I want the thickness of a film with (11-20) faces at which B2CS (R3m) has a surface energy of 1.234 J/m², to within 0.002 J/m². The runs are PET-OMAD-S calculations in UPET 0.3.1. Runs are possible at 4.3, 5.8, 7.2 and 8.7 Å only, so I have to work with those points.

Starting point: 8.7 Å, giving 1.190 J/m².
Result of the first run too low, and that run used the extreme setting at its end of the range. So I can only move one way. 5.8 Å gives 1.240 J/m².
The target is bracketed by 5.8 Å and 8.7 Å. Next run at 7.2 Å: 1.235 J/m².
That is within the tolerance, so I stop here after three runs.